Target minimum direct gap for Na2BrF (Pmmn): search over biaxial strain in the (100) plane

At which biaxial strain in the (100) plane does the minimum direct gap of Na2BrF (Pmmn) reach 3.404 eV, within 0.010 eV? We answer this with PBE calculations in CP2K. Only the settings -2.4, -1.6, -0.8 and 0 % can be computed, and the search is restricted to them.

The first run, at -0.8 %, gives 3.321 eV.

This is too low, and one run does not show which way to go. A second run at 0 % gives 3.234 eV.

Drawing a straight line through the last two points gives about -1.56 %. The nearest setting we can use, -1.6 %, yields 3.409 eV.

That meets the target of 3.404 eV within the tolerance. The search ends after three runs.